Searching among crystals of three elements for a wanted density

The task is to pick, from 13 crystals of three elements, the one whose density is 5.7 g/cm³ within 0.3 g/cm³. We work through the candidates one by one, using r2SCAN in the unnamed code. Each candidate's mean atomic mass is known in advance and appears in the table.

```
candidate                   mean atomic mass (u)
Mg2TiO4 (spinel)                           22.92
Li2PdS2 (Immm)                             36.88
CsCaBr3 (cubic perovskite)                 82.54
Al2GaP3 (Cmc2_1)                           36.10
Fe2Co3Au3 (P4mm)                          109.92
LaRu4P12 (Im-3)                            53.82
Cs2BrCl (P4/mmm)                           95.29
ScBP2 (P-3m1)                              29.43
TaWGe4 (P4/mmm)                           109.22
ZnHgO2 (P3m1)                              74.49
MgSiN2 (I-42d)                             20.10
RbTe2O6 (Fd-3m)                            48.52
LiCr3O8 (Pnnm)                             24.24
```

For crystals of three elements, earlier results suggest that a higher mean atomic mass usually goes with a higher density. This helps us decide which candidate to try. Our first calculation is for ZnHgO2, with a result of 8.7 g/cm³. Too high. The next candidate should have a lower mean atomic mass, so we take RbTe2O6, at 48.52 u, and get 5.2 g/cm³. From a linear estimate through the last two points, the target lay near a mean atomic mass of 52.23 u. The nearest candidate left was LaRu4P12, with 53.82 u. Its result was 5.7 g/cm³. This crystal matches the target closely enough, and the search is complete.